The task is to find a crystal with a mean nearest-neighbour distance of 3.038 Å, within 0.030 Å. There are 10 crystals that contain tin to choose from. We calculate them one by one with r2SCAN+SOC in VASP.

The table gives the known mean atomic mass of each candidate.

```
candidate	structure	mean atomic mass (u)
Sn3PbS4	Pm-3m	86
SiSnC2	P-4m2	43
SnTe	rock salt	123
Sn3PbSe4	Pm-3m	110
Si5Sn4C	Cm	63
MgSn	R-3m	72
GeSnTeS	P4/mmm	88
Ni3Sn4	C2/m	93
SnSe	rock salt	99
Sn3PbSe3S	P4/mmm	104
```

Earlier results for crystals that contain tin show a pattern. Those with a higher mean atomic mass mostly have a larger mean nearest-neighbour distance. We use this to choose the next candidate.

The first candidate is Ni3Sn4. Its mean nearest-neighbour distance comes out as 2.580 Å. Too low. We need a higher mean atomic mass, so we take Sn3PbSe4 (110 u). It gives 3.021 Å. This crystal meets the target of 3.038 Å. The search ends after two runs.